We calculate the maximum zone-centre phonon frequency without LO shift of 11 crystals that contain yttrium one by one with MACE-MPA-0 in MACE until one reaches 803.23 cm⁻¹ within 30.00 cm⁻¹.

Earlier calculations provide the volume per atom of each candidate, listed below.

\begin{tabular}{lrr}
\hline
candidate & structure & volume per atom (Å³) \\
\hline
YAuO2 & R-3m & 17.1 \\
Y3GaO & Pm-3m & 20.9 \\
Y2ScAlN4 & R3m & 12.4 \\
Y4P2Te3 & P-6m2 & 30.8 \\
RbYTe2 & P6\_3/mmc & 38.2 \\
LuYAl2O6 & P-3m1 & 11.7 \\
YSc4AlN6 & P4mm & 11.8 \\
YNi3 & Cu3Au type & 14.5 \\
GdYH2O4 & Pm & 11.7 \\
YTaZnRe & F-43m & 17.8 \\
Lu2YAlO6 & R32 & 13.6 \\
\hline
\end{tabular}

Earlier results for crystals that contain yttrium show that those with a larger volume per atom mostly have a lower maximum zone-centre phonon frequency without LO shift, and this guides the choice.

The first candidate is YSc4AlN6, and its maximum zone-centre phonon frequency without LO shift comes out at 699.07 cm⁻¹.

The result is too low, so we move to a crystal with a smaller volume per atom: LuYAl2O6, with 11.7 Å³. It gives 823.58 cm⁻¹.

The result identifies this crystal as the one sought, which completes the search.